We search 13 crystals that contain lanthanum for a minimum direct gap of 6.821 eV, within 0.200 eV. Candidates are calculated one by one with HSE06@PBE in GPAW 26.7.0. The structures were relaxed beforehand with PBEsol.

The candidates and their known mean atomic mass are as follows.

\begin{tabular}{lr}
\hline
candidate & mean atomic mass (u) \\
\hline
KLaHf2O6 (P4/mmm) & 63.10 \\
LaY3O6 (R3) & 50.16 \\
LaPO4 (I4\_1/amd) & 38.98 \\
La4Y2O9 (C2/m) & 58.50 \\
LaYAl2O6 (R32) & 37.78 \\
RbLaAu4O8 (I-4) & 81.45 \\
SrLaAlO4 (I4mm) & 45.36 \\
LaOF (P4/nmm) & 57.97 \\
LaTa2AgO7 (P4/mmm) & 65.52 \\
LaTaGe2O8 (I-4m2) & 49.43 \\
LaYO3 (P3m1) & 55.16 \\
LaP3O8 (Cm) & 29.99 \\
NaLaCd4P4 (P2/m) & 73.54 \\
\hline
\end{tabular}

For crystals that contain lanthanum, earlier results show that a higher mean atomic mass mostly goes with a smaller minimum direct gap. This guides the choice. First comes LaYO3, with a result of 6.225 eV. The value is too low. Next comes LaTaGe2O8, whose mean atomic mass is lower, at 49.43 u. It gives 4.908 eV. The result for LaTaGe2O8 moved away from the target, against the rule of thumb. So mean atomic mass is not all that counts. The search goes on. Since the value is too low, the next candidate has a lower mean atomic mass. That is LaYAl2O6, with 37.78 u. Its result is 6.728 eV. This crystal fits. No further candidate is needed.